Problem: which of the 10 crystals that contain copper has a formation energy of -1.799 eV/atom, to within 0.040 eV/atom? The formation energy is calculated with PBE+D4 in CP2K, one candidate at a time. The table gives the known mean atomic mass of each candidate.

| candidate | structure | mean atomic mass (u) |
|---|---|---|
| Cd4Cu7Ag | Amm2 | 83.5 |
| Cu2IN | C2 | 67.0 |
| Cu2AuAsSeS3 | Cm | 71.8 |
| CuO | P4_2/mmc | 39.8 |
| Al4Cu | I4/mmm | 34.3 |
| CuS | P4_2/mmc | 47.8 |
| Cu2BiSbO4 | P2_1/m | 65.2 |
| Cu2BrN | P-4m2 | 55.3 |
| CaCuO2 | P4/mmm | 33.9 |
| CdCuAg | Cmcm | 94.6 |

In earlier results for crystals that contain copper, the mean atomic mass and formation energy mostly rise together, a higher mean atomic mass going with a higher formation energy. This shapes the choice.

1. We begin with Cu2BiSbO4, which gives -0.679 eV/atom.
2. Too high. We therefore take CaCuO2, whose mean atomic mass is lower (33.9 u), and obtain -1.806 eV/atom.

That matches the target within the tolerance, and the search is complete after two runs.